### A wanted electron affinity among films that contain oxygen

Which of 12 films that contain oxygen has an electron affinity of 2.67 eV, within 0.10 eV? The electron affinity is calculated with PW91 in SIESTA, one candidate at a time. Before these calculations, the structures had been relaxed with PBE. For each candidate, the band gap is already available from earlier work. The table lists them.

```
candidate,crystal structure,film,band gap (eV)
Li3Al2GaO6(10-10),P31m,4.6 Å,2.21
Li2TaSbO6(11-20),R-3,10.4 Å,2.13
HfVO4(010),Pc,9.9 Å,0.16
ZnP2O6(001),C2/c,4.7 Å,2.88
BaAu2PbO4(010),C2/m,7.6 Å,0.21
Ti2N2O(010),Cmc2_1,12.1 Å,1.94
CsClO3(100),Pmn2_1,13.1 Å,5.24
Lu2Si2O7(110),C2/m,10.6 Å,4.19
LiAlO2(001),P4_12_12,4.7 Å,3.51
LaAlO3(100),I4/mcm,10.8 Å,3.73
Ga2O3(100),C2/m,6.1 Å,1.95
ZnWO4(001),P2/c,10.0 Å,3.18
```

To choose among the candidates, we use what earlier results show for films that contain oxygen: a larger band gap mostly comes with a smaller electron affinity. The first candidate is ZnWO4(001), with an electron affinity of 4.38 eV. Since the value lies above the target, we take Lu2Si2O7(110), whose band gap is larger at 4.19 eV. Its result is 2.35 eV. From the last two results, a straight line meets the target at a band gap of roughly 4.03 eV. Among those left, LaAlO3(100) is nearest with 3.73 eV, and its result is 2.41 eV. That is below the target, so the next candidate has a smaller band gap: LiAlO2(001), at 3.51 eV. It gives 2.64 eV. The result is within the tolerance. This is the crystal we were searching for.